## Finding the biaxial strain in the (0001) plane that gives ZrTi2N3 (P-3m1) a chosen in-plane stress

The question is which biaxial strain in the (0001) plane brings the in-plane stress of ZrTi2N3 (P-3m1) to −12.599 GPa, within 1.000 GPa. Calculations with PET-MAD-S 1.6 in UPET 0.3.1 answer it. The available settings are -3, -1.5, +1.5 and +3 %. No others can be run.

Starting at +3 % yields 11.194 GPa. So far the result is too high. Since more stretching needs more tensile stress, the next setting is +1.5 %. It gave 5.603 GPa.

A straight line through the last two results points to roughly −3.4 %. The next run uses −3 %, the nearest setting. It yields −12.476 GPa. The value falls inside the tolerance. The search took three runs in all.

Below is the full list of runs, from first to last.

```
strain (%),in-plane stress (GPa)
3,11.194
1.5,5.603
-3,-12.476
```